Calculations with LDA, carried out in GPAW, are used to find the biaxial strain in the (0001) plane that brings the band gap of In2S3 (R-3m) to 0.352 eV, within 0.006 eV. Structural relaxation preceded these calculations and was done with PBE+D3(BJ). Of all possible settings, only -1.5, -0.75, 0, +0.75 and +1.5 % are covered by calculations.

A first calculation at +1.5 % returns 0.235 eV. Too low a value at the very first setting, which lies at one end of the range, leaves settings on one side only. Of these, +0.75 % is tried next and gives 0.270 eV.

The last two runs, joined by a straight line, point to roughly -1.01 %. -0.75 % is the closest setting available and yields 0.336 eV. The direction was right but the step too small. At -1.5 %, further on, the result is 0.366 eV. Between -1.5 % and -0.75 %, which are neighbours among the available settings, the result passes through 0.352 eV, yet neither run lands within the tolerance. The search ends with -1.5 % as the closest, at 0.366 eV. Interpolating linearly gives about -1.15 %.